At which strain along [010] under uniaxial stress does SiO2 (C222_1) have a minimum direct gap of 7.357 eV, within 0.004 eV? To find out, we run HSE06@PBE calculations in GPAW at several settings. The geometries were taken from an earlier relaxation with PBEsol, a method different from the one used here. Calculations are available only at -1.5, 0, +1.5 and +3 %, so the answer has to be chosen from among these settings.

A first calculation at +1.5 % yields 7.388 eV.

That lies above the target. To learn which way to move, we add a run at +3 %, which gives 7.357 eV.

The result agrees with 7.357 eV to within the tolerance, and no further runs are needed.